## Finding the biaxial strain in the (111) plane at which BaSrTi2O6 (Fm-3m) reaches a target volume per atom

Calculations with PBEsol in GPAW are used to find the biaxial strain in the (111) plane at which the volume per atom of BaSrTi2O6 (Fm-3m) equals 12.54 Å³ to within 0.03 Å³. Within this work, runs are possible at -1.5, -0.75, 0, +0.75 and +1.5 % and at no other settings.

At 0 %, the first run yields 12.26 Å³. It is known that stretching a crystal usually gives it more volume. With the present value too low, the next run therefore uses +0.75 %, which yields 12.38 Å³. A straight line through the last two runs reaches the target at about +1.75 %. The nearest available setting is +1.5 %, and it gives 12.52 Å³. Since this result is close enough to the target of 12.54 Å³, the search ends.